## Finding the pressure that gives Hf2Ti3SiCN3 (Imm2) a set lattice parameter a

The task is to set the pressure so that the lattice parameter a of Hf2Ti3SiCN3 (Imm2) is 3.1289 Å, give or take 0.0020 Å. We use PBEsol calculations in VASP 6.6.1. Only the following settings are possible for the runs: 0, 1.5, 3, 4.5 and 6 GPa.

We start at 0 GPa. The result is 3.1359 Å. The result was too high, so the setting had to change. From physics, pressure usually shortens the lattice parameters. This points to 1.5 GPa, which gave 3.1277 Å. That is close enough to the target of 3.1289 Å. The search stops here.